This record covers a search among 10 crystals that contain indium for a minimum direct gap of 1.44 eV within 0.06 eV. The minimum direct gap of each candidate was calculated individually, using LDA in CP2K 2026.2. Structural relaxation had been done separately, with PBE. The mean atomic mass of each candidate was already known and is listed below.

\begin{tabular}{lrr}
\hline
candidate & structure & mean atomic mass (u) \\
\hline
InBiTeS2 & Imm2 & 103.10 \\
Sc2AlGaIn2N6 & Cm & 41.69 \\
Al2GaIn4P7 & R3m & 57.13 \\
GaInO3 & R-3 & 46.51 \\
AlIn3Cd2O8 & R-3m & 51.73 \\
Ga5In2P7 & R3m & 56.79 \\
AlInO3 & P6\_3/mmc & 37.96 \\
AlIn2AsP2 & P3m1 & 65.58 \\
AlInCdO4 & Imma & 45.46 \\
Sc2InN3 & P-3m1 & 41.13 \\
\hline
\end{tabular}

Previous results for crystals that contain indium had shown that a higher mean atomic mass was mostly accompanied by a smaller minimum direct gap, and the next pick was based on this.

The initial candidate, Sc2AlGaIn2N6, yielded a minimum direct gap of 1.64 eV. To bring the value down, a higher mean atomic mass was needed. GaInO3, at 46.51 u, was calculated and returned 1.48 eV. This crystal matched the requirement, and the search ended after two runs.